# Determination of the pressure required for a target maximum zone-centre phonon frequency without LO shift in MgZnO2 (P-6m2)

The pressure at which the maximum zone-centre phonon frequency without LO shift of MgZnO2 (P-6m2) reaches 512.7 cm⁻¹, within 2.0 cm⁻¹, was determined from PBEsol calculations performed with VASP. The available settings are restricted to 0, 1.5, 3 and 4.5 GPa.

The first calculation, performed at 0 GPa, yielded 507.1 cm⁻¹. The first run was performed at an end of the range of settings and fell short of the target. The remaining candidates therefore lay on one side only, and the calculation was repeated with 1.5 GPa, giving 516.3 cm⁻¹. No setting was found that meets the tolerance. The results for 0 GPa and 1.5 GPa, two neighbouring settings, lie on either side of 512.7 cm⁻¹. With 516.3 cm⁻¹, 1.5 GPa comes closest. Interpolating linearly between the two results gives an estimate of about 0.9 GPa.